The aim is to find the strain along [100] under uniaxial stress at which Ga3AlAs4 (Pmm2) has a minimum direct gap of 0.663 eV, within 0.010 eV. Each run is a PBEsol calculation in GPAW. Calculations are limited to 0, +1, +2 and +3 %.

At +3 %, the result is 0.510 eV. Because the first run sat at the edge of the range and its value was too low, the search can only move in one direction. +1 % is next and yields 0.656 eV. That meets the target of 0.663 eV. Search complete.